Searching crystals that contain antimony for a wanted longitudinal speed of sound

From 11 crystals that contain antimony, find one with a longitudinal speed of sound of 6.116 km/s, to within 0.100 km/s. Candidates are calculated singly with MACE-MPA-0 in MACE.

For all candidates, the mean atomic mass is given below:

| candidate | mean atomic mass (u) |
|---|---|
| BSb (zinc blende) | 66.28 |
| B3SbAsP (P3m1) | 43.35 |
| AlGa2In3Sb6 (Cm) | 103.45 |
| Hf4CoIr3Sb4 (P-43m) | 153.05 |
| TaZn2SbAs4 (Pmm2) | 91.64 |
| AlBSbP (I2_12_12_1) | 47.63 |
| Ga2In4SbAs2P3 (Cm) | 80.27 |
| AlGa2Sb3 (P3m1) | 88.62 |
| In4SbP3 (P-43m) | 84.25 |
| Lu2BiSb (R-3m) | 170.17 |
| GaInSb2 (Pmn2_1) | 107.02 |

Earlier results for crystals that contain antimony show that those with a higher mean atomic mass mostly have a lower longitudinal speed of sound. This guides the choice of the next candidate.

1. Candidate one, GaInSb2, has a longitudinal speed of sound of 3.665 km/s.
2. That is too low, so a crystal with a lower mean atomic mass comes next: B3SbAsP, with a mean atomic mass of 43.35 u. It gives 6.841 km/s.
3. Drawing a straight line through the last two results gives a mean atomic mass of about 57.88 u for the target. Next, then, is BSb (66.28 u), with 6.099 km/s.

Match found. The search is complete after three runs.